## A target band gap among crystals of space group I-4

Which of 8 crystals of space group I-4 has a band gap of 5.6 eV, within 0.2 eV? The band gap is calculated with PBE0 in the unnamed code for one candidate at a time. The geometries had been optimized with PBEsol prior to the calculations reported here.

The table below lists each candidate together with its mean atomic mass, which is known beforehand.

```
candidate,mean atomic mass (u)
ScAsO4,30.65
ScPO4,23.32
VAlSe4,65.63
ScSbO4,38.45
VGaSe4,72.76
Zr2HfTiO8,44.73
HfTiGe2O8,41.63
TiZnCu2S4,46.07
```

Within crystals of space group I-4, earlier results link a higher mean atomic mass to a smaller value of band gap in most cases. The candidates are chosen accordingly. The first candidate is ScPO4, with a band gap of 7.5 eV. This result is too high, so the next candidate has a higher mean atomic mass: ScSbO4, with 38.45 u. It gives 6.1 eV. From a linear estimate, the target corresponds to a mean atomic mass of about 43.85 u. The search continues with Zr2HfTiO8, whose mean atomic mass of 44.73 u is nearest, and obtains 5.9 eV. The result lies above the target. The search therefore moves to TiZnCu2S4, whose mean atomic mass is higher at 46.07 u, and obtains 2.5 eV. Taken together with the rule that guided the search, the results so far place the mean atomic mass of the wanted crystal between 44.73 u and 46.07 u. None of the untried candidates has a mean atomic mass in that interval, so the search ends here after four runs. The closest result was that of Zr2HfTiO8, at 5.9 eV.